Task: find the pressure at which the density of AgRu (Cmmm) reaches 11.64 g/cm³, within 0.02 g/cm³. Each trial is a PBEsol calculation in VASP. You may choose from 0, 3, 6 and 9 GPa, and no other settings are possible.

Starting at 6 GPa, the result is 11.81 g/cm³.

So far the result is too high, and it is known that pressure raises the density. The search therefore continues with 3 GPa and obtains 11.65 g/cm³. The target of 11.64 g/cm³ is now met within the tolerance, and the search is complete.